Search over biaxial strain in the (010) plane for a chosen in-plane stress of Sn4Se5S3 (Cm)

The aim was to find the biaxial strain in the (010) plane at which the in-plane stress of Sn4Se5S3 (Cm) reached 1.45 GPa, within 0.20 GPa. Calculations with PET-MAD-S 1.6 in UPET were used. Runs were possible only at -2, -1, +1 and +2 %.

At −2 %, the first run gave −1.85 GPa. It is known that more stretching needs more tensile stress. Because the current value was too low, +1 % was chosen next. It gave 0.80 GPa. A straight line through the last two runs reached the target at about +1.7 %. The nearest available setting, +2 %, gave 1.58 GPa. That met the target of 1.45 GPa within the tolerance, which closed the search.